Target: a mean nearest-neighbour distance of 1.5877 Å for SiO2 (P3_221), within 0.0004 Å, to be reached by adjusting the pressure. Runs use non-SCC DFTB in DFTB+ 25.1. Runs are possible only at 0, 4, 8 and 12 GPa.

Starting at 0 GPa: 1.5929 Å. Current result too high, and pressure usually brings the atoms closer together, so the search moves to 4 GPa. Result: 1.5910 Å. The last two runs give a linear estimate of about 10.9 GPa. Nearest available: 12 GPa, with 1.5847 Å. A linear estimate from the last two runs points to about 8.2 GPa. The closest available setting, 8 GPa, gives 1.5878 Å. The search ends with this run, as the result lies within the tolerance.

Table of these runs, chronological:

```
pressure (GPa)  mean nearest-neighbour distance (Å)
0                                            1.5929
4                                            1.5910
12                                           1.5847
8                                            1.5878
```